Which biaxial strain in the plane normal to [001] gives Ga2O3 (corundum) a minimum direct gap of 4.17 eV within 0.03 eV? Runs with r2SCAN in the unnamed plane-wave code answer this. Of all settings, only -4.63, -2.75, 0 and +1.05 % can be used for runs.

Run 1 at +1.05 %: 3.59 eV. The first run used the extreme setting, and its value was too low, so only settings on one side remain. Next is -2.75 %, giving 4.10 eV.

Correct direction but too small a step. Run at -4.63 % gives 4.18 eV. The search is complete after three runs, as this result lies within tolerance. The setting for exactly 4.17 eV, interpolated between runs, is about -4.40 %.